Sought is the biaxial strain in the (001) plane that brings the band gap of SiGe2SnO8 (P-1) to 1.53 eV, to within 0.01 eV, as calculated with PBE in GPAW. Only the following settings are available: -0.5, 0, +0.5 and +1 %.

The first run, at 0 %, gives 1.47 eV.

The result lies below the target. To find the direction, a second run is made at +1 %: 1.35 eV.

Drawing a straight line through the last two results puts the target at about −0.50 %, so −0.5 % is run next and gives 1.53 eV.

This is within the tolerance, so the search ends here.